The search concerns 11 crystals of space group P4/mmm. The aim is to find one with an effective electron mass of 0.422 mₑ ± 0.010 mₑ, calculating the candidates one at a time with PBE in GPAW.

The band gap of each candidate is known from earlier calculations and is listed below.

| candidate | band gap (eV) |
|---|---|
| BaCaHf2O6 | 3.590 |
| CaSc2HfO6 | 1.680 |
| LiInBr2 | 1.193 |
| RbNaSn2I6 | 0.422 |
| Cs3K2Cl5 | 4.892 |
| Li2BrCl | 5.466 |
| SrSn2PbO6 | 1.058 |
| Na6IBrO2 | 1.929 |
| CaMgS2 | 2.138 |
| NaLiBr2 | 2.919 |
| BaSn3Pb2O9 | 0.840 |

Earlier results for crystals of space group P4/mmm show that those with a larger band gap mostly have a larger effective electron mass. This guides the choice.

For the first candidate, CaSc2HfO6, the calculated effective electron mass is 0.630 mₑ. Since the value is too high, the search moves to a smaller band gap. RbNaSn2I6, with 0.422 eV, gives 0.091 mₑ. A linear estimate places the target at a band gap of about 1.195 eV. Among those not yet calculated, LiInBr2 comes closest with 1.193 eV. It yields 0.330 mₑ. No crystal was found. The band gap sought lies between 1.193 eV and 1.680 eV, according to the results obtained and the rule that directed the search. There is no untried candidate within these bounds. Of the crystals computed in three runs, LiInBr2 came closest, with 0.330 mₑ.